This section looks for an elastic constant C13 of 25.99 GPa, to within 0.60 GPa, among 13 crystals that contain zinc. The elastic constant C13 of each candidate is computed separately with PET-OMat-S+D3(BJ) in UPET 0.3.1. The table below lists the mean nearest-neighbour distance of each candidate from earlier calculations.

```json
[
  {"candidate": "Zn3CdSeS3 (R3m)", "mean nearest-neighbour distance (Å)": 2.3813},
  {"candidate": "Zn3CdSe2S2 (P3m1)", "mean nearest-neighbour distance (Å)": 2.4111},
  {"candidate": "MgZn3Pb2Se6 (P31m)", "mean nearest-neighbour distance (Å)": 2.5526},
  {"candidate": "ZnCdSe2 (P3m1)", "mean nearest-neighbour distance (Å)": 2.5050},
  {"candidate": "Zn7Se2S5 (R3m)", "mean nearest-neighbour distance (Å)": 2.3490},
  {"candidate": "Zn4Te2SeS (P-42m)", "mean nearest-neighbour distance (Å)": 2.4523},
  {"candidate": "MgZn2CdSe4 (P3m1)", "mean nearest-neighbour distance (Å)": 2.4925},
  {"candidate": "ZnCd2Te3 (I-4m2)", "mean nearest-neighbour distance (Å)": 2.7380},
  {"candidate": "ZnHg2S3 (I-4m2)", "mean nearest-neighbour distance (Å)": 2.4532},
  {"candidate": "MgZnSe2 (R3m)", "mean nearest-neighbour distance (Å)": 2.4784},
  {"candidate": "ZnAlGaSe4 (I-4)", "mean nearest-neighbour distance (Å)": 2.4189},
  {"candidate": "ZnTe (wurtzite)", "mean nearest-neighbour distance (Å)": 2.6363},
  {"candidate": "Zn3HgSe4 (P3m1)", "mean nearest-neighbour distance (Å)": 2.4767}
]
```

Earlier results for crystals that contain zinc show that those with a larger mean nearest-neighbour distance mostly have a lower elastic constant C13. This trend guides the choice of candidates. Starting with MgZnSe2, the result is 35.67 GPa. Above the target, the search moves to a larger mean nearest-neighbour distance and takes ZnTe (2.6363 Å). This gives 26.39 GPa. The crystal matches the target value 25.99 GPa within the tolerance, which ends the search.